## Picking a crystal by its volume per atom: a look at crystals of space group Cmmm

Which of 10 crystals of space group Cmmm has a volume per atom of 15.164 Å³, within 0.600 Å³? To find out, we calculate the volume per atom with LDA in SIESTA 5.4.2, one candidate at a time. Each candidate's mean atomic mass is known in advance, as the table shows:

```
candidate	mean atomic mass (u)
HfTiSi2	70.63
HfSnSe4	102.18
AlCo2Mo	60.20
Ir3O8	64.06
ZrAlInNi2	70.08
ZrInCdNi2	87.17
Al3Cu2Ir	66.71
TaMo	138.45
ZrSnSe4	87.64
TiSnSe4	80.41
```

Earlier results for crystals of space group Cmmm offer a useful guide: those with a higher mean atomic mass mostly have a larger volume per atom as well.

We start with HfSnSe4, which comes out at 25.774 Å³. The result is above the target, so we turn to a crystal with a lower mean atomic mass, namely AlCo2Mo (60.20 u), which gives 11.841 Å³. Drawing a straight line through the last two points suggests a mean atomic mass of roughly 70.21 u. The nearest remaining candidate is ZrAlInNi2 (70.08 u), which gives 15.307 Å³. That settles it: this crystal is the one we were after.